We sought, among 14 crystals of four elements, a crystal with a formation energy of −0.778 eV/atom to within 0.060 eV/atom. Candidates were calculated one after another with r2SCAN using VASP. The following table gives the volume per atom of the candidates, taken from earlier calculations.

| candidate | volume per atom (Å³) |
|---|---|
| Zr2VWO8 (Cmmm) | 12.09 |
| Ni3PtSiGe3 (Pm) | 13.77 |
| Al5BP2N4 (P3m1) | 12.10 |
| Mg2Ge2Te3Se3 (Cm) | 27.67 |
| Ga4SbP2N (P-4m2) | 19.50 |
| GaB2SbAs2 (I-4m2) | 18.10 |
| Pd2Sb2PCl (P2_1) | 20.76 |
| ZrHfMo2N4 (Pmm2) | 10.86 |
| Ba2Li2CS (P-6m2) | 21.93 |
| CdHgSeS (R3m) | 27.52 |
| HgPbTeS (Pmm2) | 30.41 |
| Y6ScInN8 (P2/m) | 14.01 |
| AlIn6As6P (Cm) | 27.16 |
| YSc2AlN4 (Pmmm) | 11.54 |

Earlier results for crystals of four elements show that those with a larger volume per atom mostly have a higher formation energy. This trend was used to guide the choice among the candidates.

We began with Ni3PtSiGe3, for which the formation energy is −0.374 eV/atom. The value lies above the target. The next candidate, ZrHfMo2N4, has a smaller volume per atom of 10.86 Å³ and gives −1.195 eV/atom. A straight line through the two most recent results meets the target at a volume per atom near 12.34 Å³. The nearest remaining candidate, Al5BP2N4 with 12.10 Å³, gives −1.081 eV/atom. The search concluded without a match. On the basis of the results obtained and the rule that guided the selection, the desired crystal should have a volume per atom between 12.10 Å³ and 13.77 Å³, but none of the untried candidates falls within this interval. The closest result was that of Al5BP2N4, at −1.081 eV/atom.